### Locating a given band gap among crystals that contain phosphorus

Among 9 crystals that contain phosphorus, a crystal with a band gap of 1.00 eV, to within 0.06 eV, was sought. Candidates were calculated one after another with revPBE, using FLEUR MaX-R8.1. These calculations were performed on structures relaxed in advance with PBEsol.

For all candidates, the mean atomic mass was available beforehand. The values are listed below.

| candidate | mean atomic mass (u) |
|---|---|
| SrAg4SbP (R3m) | 95.98 |
| TaNb4P5 (C2/m) | 70.74 |
| Al3As2P (Imm2) | 43.63 |
| GaInBiP (Pmm2) | 106.12 |
| Al2InAsP2 (P3m1) | 50.94 |
| Ga2InAsP2 (P3m1) | 65.19 |
| Al3In3SbAs3P2 (P31m) | 69.49 |
| RuP2 (Pnnm) | 54.34 |
| Al2Ga3InP6 (P-4m2) | 46.98 |

Earlier work on crystals that contain phosphorus had shown a general tendency for a higher mean atomic mass to accompany a smaller band gap, and the search followed this tendency.

The first calculation, for Al3As2P, yielded 1.50 eV. As the value exceeded the target, the next candidate was RuP2, whose mean atomic mass was higher at 54.34 u. The result was 0.49 eV. By a linear estimate from the two latest results, the target corresponds to a mean atomic mass of about 48.93 u. The closest remaining candidate, Al2Ga3InP6 at 46.98 u, yielded 1.48 eV. A linear estimate based on the last two results gave a mean atomic mass of about 50.55 u. The candidate Al2InAsP2, with 50.94 u, was closest and resulted in 1.47 eV. The search ended without a match. The results so far, together with the rule that guided the search, placed the mean atomic mass of the wanted crystal between 50.94 u and 54.34 u, but none of the untried candidates had a mean atomic mass in that range. The closest result was that of Al2InAsP2, at 1.47 eV.